Among 11 crystals of space group Cm, the aim was to find one with a Debye temperature of 602.08 K within 10.00 K. The Debye temperature was calculated for one candidate at a time with SevenNet-0 in SevenNet.

Known values of the mean atomic mass for all candidates were as follows.

```
candidate       mean atomic mass (u)
TiSiC2                          25.0
Nb3W3C2N4                       75.9
AlIn2As3                        80.2
Al6SbAsP4                       40.2
Al2Ga9InN12                     40.2
Zn3Ga2GeO8                      38.3
NbW2CN2                         83.4
Mg3Sc2Al3InO12                  26.2
AlGa2In3N6                      49.6
La2LuY3O9                       57.6
Si7Ge4Pb                        57.9
```

Among crystals of space group Cm, earlier results showed that the Debye temperature was mostly lower where the mean atomic mass was higher, and candidates were chosen accordingly. The initial candidate, Nb3W3C2N4, gave a Debye temperature of 322.15 K. As the last result was too low, the search moved to a lower mean atomic mass and took Mg3Sc2Al3InO12 (26.2 u), giving 605.78 K. This value agreed with the target of 602.08 K within the tolerance, and the crystal was taken as the one sought.